**A worked example: the density of states near the Fermi level of CsO2 (I4/mmm) as a function of the biaxial strain in the (110) plane**

Suppose we need the density of states near the Fermi level of CsO2 (I4/mmm) to be 2.215 states/eV per atom, to within 0.005 states/eV per atom. At which biaxial strain in the (110) plane does that happen? Calculations with PBEsol in SIESTA can tell us. Keep in mind that runs can only be done at the following settings: 0, +1, +2 and +3 %.

To begin, a run at +1 % yields 2.143 states/eV per atom.
The value is too low. To learn which way to move, we need a second point, so we run at +3 % and get 2.215 states/eV per atom.
We are now within the tolerance, which ends the search after two runs.